### Finding the biaxial strain in the (0001) plane that gives AlGaAsP (P3m1) a chosen minimum direct gap

My aim was to find the biaxial strain in the (0001) plane for which the minimum direct gap of AlGaAsP (P3m1) comes to 1.090 eV with an accuracy of 0.010 eV. I did this with PBEsol in VASP 6.6.1. My calculations are limited to the settings -1, -0.5, 0, +0.5 and +1 %.

The first calculation was at 0 %, and the result was 1.156 eV. Since the result was too high and a single run did not show the direction, I ran a second calculation at +0.5 %, which gave 1.085 eV. The result is within the tolerance, which ended the search after two runs.